**The band gap of crystals that contain germanium and a search for a chosen value**

In this part I wanted to find out which of 13 crystals that contain germanium has a band gap of 2.680 eV, within 0.200 eV. I calculated the band gap for one candidate at a time with HSE06 in VASP. For the geometry of each crystal I used structures relaxed earlier with PBEsol. I started from the known mean atomic mass of the candidates, listed below.

| candidate | mean atomic mass (u) |
|---|---|
| HfGeO3 (cubic perovskite) | 59.82 |
| Si4GeC3 (P6_3mc) | 27.63 |
| ZrSiGeSnO8 (Pm) | 36.55 |
| SiGeO4 (P2) | 27.45 |
| GeCN2O (Cc) | 25.73 |
| Zr2SiGeO8 (Imm2) | 34.26 |
| Si2Ge3Sn (C222_1) | 65.46 |
| Si5Ge (C2/m) | 35.51 |
| Ge2TeSe (P3m1) | 87.96 |
| GeC3O8 (C2) | 19.72 |
| Hf2GeN4 (Pm) | 69.38 |
| MgGeO3 (R-3) | 28.99 |
| Ge5Te2Se2S (Cm) | 80.84 |

Since earlier results for crystals that contain germanium show that a higher mean atomic mass mostly means a smaller band gap, I used the mean atomic mass to decide where to look next.

The search started with SiGeO4, whose band gap turned out to be 6.076 eV. This was too high, so I chose a crystal with a higher mean atomic mass next: HfGeO3, whose mean atomic mass is 59.82 u. It gave 2.630 eV. I took this crystal as the answer, having made two runs.